## Target density for Al2Ru (Fddd): search over pressure

For Al2Ru (Fddd), the pressure giving a density of 6.502 g/cm³ within 0.010 g/cm³ is located by calculations with revTPSS in VASP. Calculations are available only at the following settings: 0, 2, 4 and 8 GPa.

A first calculation at 0 GPa gives 6.247 g/cm³. It is known that pressure raises the density. As the value was too low, the search moved to 2 GPa, and the result was 6.315 g/cm³. From a straight line through the two latest runs, the target lies at about 7.5 GPa. The nearest setting available is 8 GPa. It gives 6.505 g/cm³. This lies within the tolerance of the target value, and the search ends here.